Using UPET 0.3.1 with PET-OMat-S, we calculate the elastic constant C11 of 9 crystals of space group I4/mmm one by one until one comes to 103.9 GPa, within 10.0 GPa.

For each candidate, the mean nearest-neighbour distance is known from earlier calculations and is shown below.

| candidate | mean nearest-neighbour distance (Å) |
|---|---|
| HfBe12 | 2.1786 |
| BaZn2B2 | 2.4308 |
| Fe2CoPd | 2.5929 |
| Al4Co2CuRu | 2.4756 |
| FePd4Pt3 | 2.7716 |
| SnPb2SeS2 | 2.9816 |
| Ag3AuCl4 | 2.7369 |
| HfAgGe | 2.7155 |
| Hf2WC3 | 2.2281 |

Candidates are chosen using a trend seen in earlier results for crystals of space group I4/mmm. Those with a larger mean nearest-neighbour distance mostly show a lower elastic constant C11.

The first candidate is Al4Co2CuRu, and its elastic constant C11 comes out as 283.2 GPa. Too high. The next choice is FePd4Pt3, whose mean nearest-neighbour distance of 2.7716 Å is larger, and its result is 265.7 GPa. To bring the value down, the next candidate has a larger mean nearest-neighbour distance. This is SnPb2SeS2 at 2.9816 Å, giving 79.6 GPa. Status: no match found. The rule guiding the search, together with the results so far, puts the required mean nearest-neighbour distance between 2.7716 Å and 2.9816 Å. None of the candidates not yet computed lies there. Closest result: SnPb2SeS2, with 79.6 GPa.